## Choosing the biaxial strain in the (0001) plane at which Mn2P2Se3S3 (R3) attains a required volume per atom

For Mn2P2Se3S3 (R3), which biaxial strain in the (0001) plane gives a volume per atom of 21.67 Å³, within 0.05 Å³? We answer this with calculations in VASP, using rev-vdW-DF2. Calculations can be run only at the following settings: 0, +1, +2 and +3 %.

Starting at 0 %, we obtain 21.36 Å³. As things stand the result is too low. We know that stretching a crystal usually gives it more volume, and this points towards +1 %. That setting gives 21.67 Å³. With 21.67 Å³ at +1 %, the result is close enough to 21.67 Å³, and the search ends after two runs.